We looked for a crystal among 11 crystals of three elements whose volume per atom is 9.56 Å³, with a tolerance of 0.60 Å³. Each candidate was calculated in turn with r2SCAN in the unnamed plane-wave code.

We already have the mean atomic mass for all candidates. It is given in the following table.

| candidate | mean atomic mass (u) |
|---|---|
| CdHg3O4 (Pm-3m) | 97.3 |
| Zr3HfO8 (C222) | 48.3 |
| LiAsO3 (R-3) | 26.0 |
| TaWC2 (Pmm2) | 97.2 |
| LaHo3N4 (Pm-3m) | 86.2 |
| HfSnO4 (P-3m1) | 60.2 |
| Ti2SiC (Pmc2_1) | 34.0 |
| KTlO (C2/m) | 86.5 |
| MgZnO2 (R-3m) | 30.4 |
| Al4CuRu (I422) | 45.4 |
| HfSi3C4 (P3m1) | 38.8 |

Our choice was guided by earlier results for crystals of three elements, where those with a higher mean atomic mass mostly also have a larger volume per atom. For HfSnO4, our first candidate, we get a volume per atom of 29.36 Å³. This is too high, so next we tried a crystal with a lower mean atomic mass: LiAsO3, whose mean atomic mass is 26.0 u. It gives 9.49 Å³. Since this is within the tolerance of the target, we can stop here.